# Finding the biaxial strain in the (001) plane that gives Zr2TiMoN4 (I-4m2) a chosen in-plane stress

Let's find the biaxial strain in the (001) plane at which the in-plane stress of Zr2TiMoN4 (I-4m2) hits −15.03 GPa, within 1.00 GPa. We use VASP with r2SCAN for each run. The settings we can run are -2, -1, +1 and +2 %, and those are the only ones available to us.

At +2 %, our first calculation comes out at 11.38 GPa.

Here the physics tells us where to go: more stretching needs more tensile stress. Our value is too high, so we step to −1 % and get −6.91 GPa.

A straight line through the two most recent points crosses the target at about −2.3 %. Running at the nearest setting, −2 %, gives −14.71 GPa.

That is within the tolerance, and the search stops after three runs.